Setting the Young's modulus of LaPb3 (Cu3Au type) through the choice of share of Pb replaced by Sn

The aim is the share of Pb replaced by Sn that brings the Young's modulus of LaPb3 (Cu3Au type) to 46.9 GPa, within 0.5 GPa. Calculations with PET-OMat-S in UPET answer this. Computations were restricted to 0, 33.3, 66.7 and 100 %.

We start at 33.3 %, which gives 48.4 GPa. The value is too high. Since a single run gives no direction, a second run follows at 100 %, giving 76.5 GPa. Reversing direction, the run at 0 % gives 47.1 GPa, as the last step had moved away from the target. The result matches the target of 46.9 GPa within tolerance, and no further runs are needed.